It was to be found at which shear strain between [100] and [001] the maximum zone-centre phonon frequency without LO shift of TaSi2 (Fddd) comes to 422.15 cm⁻¹, within 0.70 cm⁻¹. For this, calculations were run with PBEsol in the unnamed code. The answer has to be looked for among 0, +2.25, +4.5 and +6.75 %, since runs are possible at these settings only.

At +4.5 %, the first run gave 430.63 cm⁻¹.

Too high a value was obtained, and one run does not show which way to go. A second run at 0 % gave 419.86 cm⁻¹.

As the target is bracketed by the runs at 0 % and +4.5 %, a run at +2.25 %, between them, followed and gave 423.42 cm⁻¹.

No setting was found that meets the tolerance. The target of 422.15 cm⁻¹ lies between the results for the neighbouring settings 0 % and +2.25 %, but neither is close enough. The closest is +2.25 %, with 423.42 cm⁻¹. A straight line between the two results reaches the target at about +1.4 %.